The question addressed here is at which biaxial strain in the (0001) plane the maximum zone-centre phonon frequency without LO shift of Al2SeS (P-6m2) comes to 476.44 cm⁻¹ within 1.00 cm⁻¹. Calculations with PET-OMat-S+D3(BJ) in UPET provide the answer. Runs can be carried out at -1.6, -0.8, 0, +0.8 and +1.6 %, and at no other setting.

A first calculation at -0.8 % yields 481.39 cm⁻¹. To learn which way to move from a value above the target, a second calculation is carried out at +0.8 %. It gives 468.94 cm⁻¹. A linear estimate from the last two results places the target near -0.16 %. The closest setting available, 0 %, yields 475.75 cm⁻¹. The result therefore matches the target of 476.44 cm⁻¹ within the tolerance, and no further runs are needed.